We calculate the elastic constant C33 of 11 crystals of two elements one after another, with PET-OMat-S in UPET 0.3.1, until one lands within 7.00 GPa of 193.20 GPa. From earlier calculations, the candidates have the following mean nearest-neighbour distances:

| candidate | structure | mean nearest-neighbour distance (Å) |
|---|---|---|
| Zr2Pd | I4/mmm | 2.91 |
| Ag5Bi | R32 | 2.98 |
| Al3Co | P6_3/mmc | 2.44 |
| TiFe3 | P4/mmm | 2.51 |
| Zr10Ge7 | P-31m | 2.75 |
| Cu4Pt | R-3m | 2.56 |
| Co2Sb | P4/nmm | 2.53 |
| YC2 | P6/mmm | 2.02 |
| WN | wurtzite | 2.02 |
| Ta2In3 | P4/m | 2.91 |
| Ta5Mo3 | R32 | 2.67 |

For crystals of two elements, earlier results link a larger mean nearest-neighbour distance to a lower elastic constant C33 in most cases. The search uses this to pick candidates.

The candidate WN goes first and gives 723.61 GPa.

The value is too high. Next comes Ag5Bi, with a larger mean nearest-neighbour distance of 2.98 Å, and it gives 106.19 GPa.

Since the value is too low, we choose Zr10Ge7, whose mean nearest-neighbour distance is smaller at 2.75 Å. Its result is 191.93 GPa.

This crystal meets the target of 193.20 GPa. The search ends after three runs.